Screening crystals of three elements for a target density

Aim: a crystal among 13 crystals of three elements with a density of 7.32 g/cm³, within 0.20 g/cm³. Method: vdW-DF in SIESTA, one candidate at a time.

The candidates and their known mean atomic masses:

| candidate | mean atomic mass (u) |
|---|---|
| ZrSiO4 (I4_1/amd) | 30.6 |
| Ir3RuO8 (Immm) | 67.1 |
| NaReO4 (I4_1/amd) | 45.5 |
| CaVO3 (cubic perovskite) | 27.8 |
| TaAl3Ni2 (P4/mmm) | 63.2 |
| TiWO5 (Cc) | 44.5 |
| WMoO6 (P4mm) | 47.0 |
| LaAlO3 (cubic perovskite) | 42.8 |
| Zr3HfS8 (P-4m2) | 59.1 |
| HfSn3O8 (P-42m) | 55.2 |
| WSi2C3 (P3m1) | 46.0 |
| VWO5 (I4mm) | 45.0 |
| Nb3W4Mo (Cmm2) | 138.8 |

For crystals of three elements, earlier results show the mean atomic mass and the density mostly rising together: a higher mean atomic mass, a higher density. I choose the candidates with this in mind. I begin with NaReO4 and obtain a density of 4.31 g/cm³. Too low. The next candidate has a higher mean atomic mass: Ir3RuO8 (67.1 u). The result is 9.97 g/cm³. The linear estimate points to a mean atomic mass of about 57.0 u. I take HfSn3O8, whose mean atomic mass of 55.2 u is nearest among the remaining ones, and get 7.40 g/cm³. That matches the target of 7.32 g/cm³ within the tolerance, and I stop after three runs.